For LaAsP2 (C2/m), we search for the biaxial strain in the (010) plane that gives an in-plane stress of -3.2 GPa within 0.4 GPa. The runs use r2SCAN in VASP. Calculations are available only at -3, -1.5, +1.5 and +3 %.

A first run at -1.5 % yields -2.0 GPa.

So far the value is too high. The next setting is -3 %, chosen because more stretching needs more tensile stress. It gives -4.2 GPa.

Between the neighbouring settings -3 % and -1.5 %, the result passes through the target of -3.2 GPa. Neither setting is within the tolerance. The nearest result is -4.2 GPa at -3 %. By linear interpolation, the target would be reached at about -2.3 %.